Screening crystals of four elements for a wanted formation energy

The question here is which of 9 crystals of four elements has a formation energy of -0.8325 eV/atom, within 0.1000 eV/atom. We calculate the formation energy for one candidate at a time with HSE06+D3(BJ) in the unnamed plane-wave code. The mean atomic mass is already known for every candidate, as listed below.

| candidate | structure | mean atomic mass (u) |
|---|---|---|
| As2TeH4C | P2_1/c | 36.69 |
| AlGa2InO6 | Cm | 37.72 |
| La2SeCl2F2 | R-3m | 66.53 |
| AgCNO | P2_1/m | 37.47 |
| PH13C16O2 | P-1 | 8.38 |
| Zn2SiGeSe6 | R3 | 70.53 |
| TeH4CN2 | P2_1/c | 21.46 |
| GaInSeS2 | Cmc2_1 | 65.53 |
| AgCSN | P2_1/m | 41.49 |

The choice is guided by a trend seen in earlier results for crystals of four elements: the ones with a higher mean atomic mass mostly have a lower formation energy. The first candidate, AgCNO, gives -0.2132 eV/atom. That is too high. The next candidate, AgCSN, has a higher mean atomic mass (41.49 u) and gives 0.2730 eV/atom. The result for AgCSN moved away from the target, against the rule of thumb, so the mean atomic mass is not all that counts here. We carry on with the search. To bring the value down, we choose a crystal with a higher mean atomic mass, namely GaInSeS2 (65.53 u). The result is -0.8131 eV/atom. So this crystal matches within the tolerance, and the search stops here.